Matching a required minimum direct gap within crystals that contain tin

The task in this entry is to find, among 9 crystals that contain tin, one whose minimum direct gap is 1.753 eV within 0.100 eV. Each candidate is calculated separately with vdW-DF-C09 in SIESTA 5.4.2. Earlier calculations give the following values of formation energy for the candidates.

```json
[
  {"candidate": "Sr2TiSnO6", "structure": "Fm-3m", "formation energy (eV/atom)": -2.9813},
  {"candidate": "SnPb4S5", "structure": "R-3m", "formation energy (eV/atom)": -0.7408},
  {"candidate": "CdSn3O4", "structure": "C2/m", "formation energy (eV/atom)": -1.2596},
  {"candidate": "Li2ZnSnS4", "structure": "I-42m", "formation energy (eV/atom)": -1.0236},
  {"candidate": "MgGe2SnO7", "structure": "C2", "formation energy (eV/atom)": -1.9235},
  {"candidate": "MgSn3O4", "structure": "I4mm", "formation energy (eV/atom)": -1.6722},
  {"candidate": "GeSnBi4Se8", "structure": "C2/m", "formation energy (eV/atom)": -0.4215},
  {"candidate": "Sr2SnO4", "structure": "I4/mmm", "formation energy (eV/atom)": -2.6482},
  {"candidate": "SrSnO3", "structure": "cubic perovskite", "formation energy (eV/atom)": -2.3929}
]
```

I choose candidates with the help of earlier results for crystals that contain tin: in these, the formation energy and the minimum direct gap mostly move in opposite directions, so a higher formation energy points to a smaller minimum direct gap.

A first calculation, for GeSnBi4Se8, gives a minimum direct gap of 0.191 eV.

That is too low, so I turn to a crystal with a lower formation energy: MgSn3O4, whose formation energy is −1.6722 eV/atom. It gives 1.794 eV.

With this result the crystal matches the target, and I stop.